This section searches 14 single layers for one with an ionisation energy of 6.17 eV to within 0.09 eV, calculating the ionisation energy of each candidate in turn with r2SCAN+D3(BJ) in VASP. Structures: relaxed with PBE+D3(BJ) prior to the calculations reported here. Earlier calculations give the following values of the band gap for the candidates.

```
candidate,band gap (eV)
AlB3P2N2,1.9
GeSn3Se8,0.6
BiSbTeSe2,1.2
SnS2,1.9
Sb2Te2S,1.1
PbI2,3.0
Bi2Te3,1.4
SiP2,1.5
Na2SnH6O6,4.6
MgBr2,5.7
SnSeS,1.2
MgCl2,7.0
SnPb3I8,2.6
P2Se3,2.1
```

The selection uses a trend seen in earlier results for single layers: a larger band gap mostly comes with a higher ionisation energy. Starting with Na2SnH6O6 gives 6.30 eV. Too high. Moving to a smaller band gap, PbI2 (3.0 eV) is calculated next and gives 6.61 eV. For PbI2 the value departs from the target despite its band gap. Factors other than band gap play a role, and the search goes on. Since the result exceeds the target, the search turns to AlB3P2N2, whose band gap is smaller, at 1.9 eV. Its result is 5.47 eV. A straight line through the last two results puts the target at a band gap of about 2.6 eV. Of the remaining candidates, SnPb3I8 comes nearest (2.6 eV). It gives 6.19 eV. This is within the tolerance of the target, so this crystal is the one sought.